# Searching crystals of space group R-3m for a given mean nearest-neighbour distance

Which crystal, of 13 crystals of space group R-3m, reaches a mean nearest-neighbour distance of 2.55 Å, within 0.04 Å? Candidates are calculated singly with r2SCAN+D4 in VASP. Each candidate's mean atomic mass, known beforehand, is given below.

| candidate | mean atomic mass (u) |
|---|---|
| AgInTe2 | 119.47 |
| MgZnO2 | 30.42 |
| Bi2Te3 | 160.15 |
| Ag | 107.87 |
| Bi2Se3 | 130.97 |
| LiAg | 57.41 |
| BiTe | 168.29 |
| AlSb | 74.37 |
| GaS | 50.89 |
| Bi2S3 | 102.83 |
| LiN3 | 12.24 |
| La2Te2S | 113.02 |
| Bi3Se4 | 134.69 |

For crystals of space group R-3m, earlier results link a higher mean atomic mass to a larger mean nearest-neighbour distance in most cases, which helps pick the next candidate. Bi2Te3 comes first. Its mean nearest-neighbour distance is 3.10 Å. That is too high, so the next candidate has a lower mean atomic mass: Ag, at 107.87 u. It gives 2.87 Å. By a straight line through the two latest results, the target lies near a mean atomic mass of 35.13 u. MgZnO2, at 30.42 u, is nearest and gives 2.10 Å. Linear estimate: a mean atomic mass of about 75.68 u. Nearest remaining candidate: AlSb, at 74.37 u. Result: 2.80 Å. A straight line through the last two results puts the target at a mean atomic mass of about 58.67 u. LiAg comes nearest among those left, at 57.41 u, and gives 2.78 Å. Since the value is too high, GaS is tried next for its lower mean atomic mass of 50.89 u. It gives 2.33 Å. The search stops here. Judging by the results and the rule that guided the search, a crystal with 2.55 Å should have a mean atomic mass from 50.89 u to 57.41 u. No candidate still untried has a mean atomic mass in that window. The closest was GaS, with 2.33 Å.